### Finding the pressure that gives AlInCdTe4 (I-4) a target volume per atom

For AlInCdTe4 (I-4), the pressure is varied until the volume per atom reaches 31.81 Å³ within 0.10 Å³. All runs use PBEsol in VASP 6.6.1. The workflow accepts 0, 1, 2 and 3 GPa as settings and no others.

Starting at 2 GPa, the run returns 31.03 Å³. It is known that pressure lowers the volume per atom. As the value so far is too low, 0 GPa is the appropriate next setting. It yields 32.89 Å³. From the last two runs, a linear estimate places the target at about 1.2 GPa. At 1 GPa, the nearest setting available, the result is 31.86 Å³. With this result inside the tolerance, the workflow finishes after three runs.